Our candidates are 13 crystals of space group R3. The goal is a band gap of 1.220 eV, within 0.090 eV. Each calculation uses PBEsol in GPAW 26.7.0 and covers one crystal.

Here is the formation energy of each candidate, as found in earlier calculations.

```
candidate      formation energy (eV/atom)
Sr2CaGa3Sn3H3                       -0.48
Na2ZrMoO6                           -2.44
Sr2CaGa3Ge3H3                       -0.50
CsKPbH6O6                           -1.23
MgTi2NiO6                           -2.57
NaLiTaNbS6                          -1.04
V3FeSi4                             -0.51
Si6GeC5                              0.05
Na2WGeSe6                           -0.43
MnRu2BiO6                           -1.02
ScAl3O6                             -3.16
Si7Ge                                0.13
GePb6C5                              1.33
```

Among crystals of space group R3, a higher formation energy mostly goes with a smaller band gap, according to earlier results. That helps us pick the next candidate.

Our first calculation is for Na2ZrMoO6. It gives 2.080 eV.

The result is too high. We move to a higher formation energy and take CsKPbH6O6 (-1.23 eV/atom). It gives 2.125 eV.

This is further from the target than before, even though CsKPbH6O6 was chosen by the rule of thumb. Clearly the formation energy is not the only thing that matters. We keep going. We are above the target. So we look for a higher formation energy. Sr2CaGa3Sn3H3, at -0.48 eV/atom, gives 0.362 eV.

Using a straight line through the last two results, we aim for a formation energy near -0.85 eV/atom. The best match left is MnRu2BiO6, at -1.02 eV/atom. It gives 0.000 eV.

For MnRu2BiO6, the value went the wrong way. The rule of thumb did not hold here. The formation energy is only part of the story, so we continue. We are below the target. So we look for a lower formation energy. NaLiTaNbS6, at -1.04 eV/atom, gives 1.180 eV.

That is close enough to 1.220 eV. This crystal is the one we wanted.